Our aim was to tune the biaxial strain in the (0001) plane until the mean nearest-neighbour distance of ZrNCl (R-3m) came within 0.003 Å of 2.319 Å. All runs were done in Quantum ESPRESSO with rev-vdW-DF2. The runs were limited to -4.5, -3, -1.5 and 0 %, so no other settings were available to us.

We started at 0 % and got 2.340 Å. Since stretching a crystal usually moves its atoms apart and our value was too high, it made sense to try -1.5 % next. That run gave 2.319 Å. That is within the tolerance, so the search stops here.